The density of PtTe2 (CdI2 type) as a function of pressure: locating the target

For PtTe2 (CdI2 type), we are looking for the pressure that gives a density of 10.75 g/cm³ within 0.04 g/cm³. Each run is an LDA calculation in Quantum ESPRESSO 7.5. Only 0, 1.5, 3 and 4.5 GPa are open to us as settings for the runs.

First up is the run at 0 GPa, which gives 10.47 g/cm³. Our current value is too low, and pressure raises the density. That tells us which side to search, so the next setting was 1.5 GPa, giving 10.67 g/cm³. The value moved toward the target but fell short, so the next run is further along, at 4.5 GPa, giving 11.02 g/cm³. Since the target falls between what we got at 1.5 GPa and at 4.5 GPa, the next run is at 3 GPa, between the two. The result is 10.85 g/cm³. The search ends without a match. The target of 10.75 g/cm³ falls between the results for 1.5 GPa and 3 GPa, two neighbouring settings, yet both miss the tolerance. 1.5 GPa comes closest at 10.67 g/cm³, and interpolating linearly puts the target at roughly 2.2 GPa.